### The density of YScAl2O6 (P-3m1) as a function of the biaxial strain in the (10-10) plane

The question here is which biaxial strain in the (10-10) plane brings the density of YScAl2O6 (P-3m1) to 4.32 g/cm³ within 0.01 g/cm³, and we address it with r2SCAN in VASP. Because the runs could be performed only at -2.4, -1.2, 0, +1.2 and +2.4 %, the search for the wanted value is restricted to these settings.

A first calculation at -2.4 % gives 4.37 g/cm³. The value so far was too high. Because stretching a crystal usually lowers its density, the next run used -1.2 %, which gave 4.32 g/cm³. That is close enough to the target of 4.32 g/cm³, and the search is complete after two runs.